At what pressure does the volume per atom of Zn4TeS3 (Cm) reach 21.141 Å³, within 0.100 Å³? This is determined by calculations with PBE in VASP 6.6.1. Calculations are possible at 0, 2, 4, 6 and 8 GPa and at no other settings.

The search begins at 0 GPa, with a result of 22.385 Å³.

As pressure lowers the volume per atom, and the present result is too high, the setting 4 GPa lies on the appropriate side. Its run gives 21.104 Å³.

This agrees with the target of 21.141 Å³ within the tolerance. The search stops.